The question addressed here is which of 12 point defects in crystals that contain selenium reaches a change in volume per atom of -0.541 %, allowing a deviation of 0.080 %. Candidates were calculated singly with rev-vdW-DF2 in VASP. The table below gives, for each candidate, the distance to the site's neighbours obtained in earlier calculations.

| candidate | crystal structure | defect | mean distance to neighbours (Å) |
|---|---|---|---|
| InSe | P6_3/mmc | Lu-doped, cell of 32 atoms | 2.77 |
| Sb2TeSe2 | R3m | 14.3% Bi | 3.04 |
| WSnSe4 | P-6m2 | Ta-doped, cell of 24 atoms | 2.63 |
| Mo4Se3S5 | P3m1 | 8.33% Fe | 2.38 |
| TaWSeS3 | P3m1 | Te-doped, cell of 36 atoms | 2.73 |
| TaWSe4 | P-6m2 | P-doped, cell of 24 atoms | 2.44 |
| PtSeS | P3m1 | 25% N | 2.25 |
| WMoTe3Se | P-3m1 | S-doped, cell of 36 atoms | 2.42 |
| W4Te7Se | Pm | Mo-doped, cell of 24 atoms | 2.68 |
| Mo4Te5Se3 | Pm | S-doped, cell of 24 atoms | 2.44 |
| Sn4SeS3 | Imm2 | Bi-doped, cell of 24 atoms | 2.84 |
| GaSe | P-6m2 | Sn-doped, cell of 32 atoms | 2.70 |

The selection is guided by earlier results for point defects in crystals that contain selenium: in these, a larger distance to the site's neighbours mostly goes with a larger change in volume per atom. Starting with Te-doped TaWSeS3, the result is 0.918 %. The value lies above the target. P-doped TaWSe4, whose distance to the site's neighbours is smaller at 2.44 Å, is therefore calculated next and gives -0.551 %. For P-doped TaWSe4, the value of -0.551 % is close enough to -0.541 %, and the search is complete.